The task is to tune the pressure for GeBi2Te2S2 (I-4m2) until its mean nearest-neighbour distance is 2.775 Å, give or take 0.006 Å. Each run is a PBEsol calculation in VASP. Only 0, 2, 4, 6 and 8 GPa can be used as settings.

We start at 0 GPa. The result is 2.807 Å.
The current result is too high. We know that pressure usually brings the atoms closer together. So we move to 4 GPa. The result there is 2.742 Å.
From the last two runs, a linear estimate gives about 2.0 GPa. The closest setting we can use is 2 GPa. This gives 2.772 Å.
The result lies within the tolerance, so the search is over.